Finding the share of Ge replaced by C at which SiGe (wurtzite) reaches a given volume per atom

Calculations with PBEsol in VASP are used to find the share of Ge replaced by C that brings the volume per atom of SiGe (wurtzite) to 15.2 Å³, within 0.5 Å³. Calculations are available only at the following settings: 0, 25, 50, 75 and 100 %.

At 100 %, the first run yields 10.4 Å³. Because the first setting lay at the limit of the range and the value came out too low, only one side is left to search. The run at 75 % gives 12.6 Å³. By a linear estimate, the target lies at about 45 %. The next run uses the nearest available setting, 50 %, and gives 14.9 Å³. The result meets the target of 15.2 Å³ within the tolerance, so no further run is needed. The search took three runs.

The following table gives every run in order of execution.

| share replaced (%) | volume per atom (Å³) |
|---|---|
| 100 | 10.4 |
| 75 | 12.6 |
| 50 | 14.9 |